The goal was to identify which of 11 crystals of space group P-6m2 that contain bromine has a mean nearest-neighbour distance of 2.988 Å to within 0.030 Å. For this purpose, the mean nearest-neighbour distance was calculated with r2SCAN in the unnamed code, one candidate after another. The known values of the mean atomic mass for the candidates are collected in the following table.

```
candidate   mean atomic mass (u)
Ni2AsBr                    68.05
RbSn2AsBr2                 92.94
Ni2PBr                     57.07
RbGe2AsBr2                 77.58
RbPb2AsBr2                122.43
Ca2BrCl3                   44.40
CsBa2AsBr2                107.05
RbSr2AsBr2                 82.57
Cd2BrCl3                   68.51
Mg2BrCl3                   39.14
Cs2V2I3Br3                 98.81
```

Since earlier results for crystals of space group P-6m2 that contain bromine show that a larger mean nearest-neighbour distance is mostly found where the mean atomic mass is higher, the search was directed accordingly.

The initial calculation, for RbSr2AsBr2, gives 3.249 Å. The value exceeds the target, and we therefore selected Ni2AsBr, whose mean atomic mass of 68.05 u is lower. Its calculation gives 2.465 Å. A straight line through the last two results puts the target at a mean atomic mass of about 77.74 u. Of those left, RbGe2AsBr2 comes nearest (77.58 u), and it gives 2.995 Å. The crystal thus meets the target of 2.988 Å within the tolerance and is the one the search was aimed at.